**Finding the right shear strain between [001] and [100] for a chosen mean nearest-neighbour distance in MnAl2Te4 (I-42m)**

The goal is a mean nearest-neighbour distance of 2.669 Å for MnAl2Te4 (I-42m), give or take 0.001 Å. The question is what shear strain between [001] and [100] gets there. We use PBE calculations in GPAW 26.7.0 to find out. Runs were possible at a fixed set of settings only. These were 0, +1.8, +3.6 and +5.4 %.

The first run is at +3.6 %. It gives 2.666 Å.

The result is below the target. We need a second point to learn the direction. At 0 %, we get 2.672 Å.

A linear estimate from the last two results points to about +1.8 %. We run the closest setting, +1.8 %, and get 2.669 Å.

The target is reached, and the search ends after three runs.